Target: a mean nearest-neighbour distance of 2.5723 Å for NbFeSb (half-Heusler), within 0.0040 Å. The setting to vary is the shear strain between [001] and [110]. All runs use PBEsol in CP2K. The search is limited to 0, +2.25, +4.5 and +6.75 %. Runs cannot be made at any other setting.

The first run is at +2.25 %. It gives 2.5454 Å.

That is too low. The direction is not yet known. A second run goes at 0 %. It gives 2.5728 Å. This is within the tolerance. The search ends.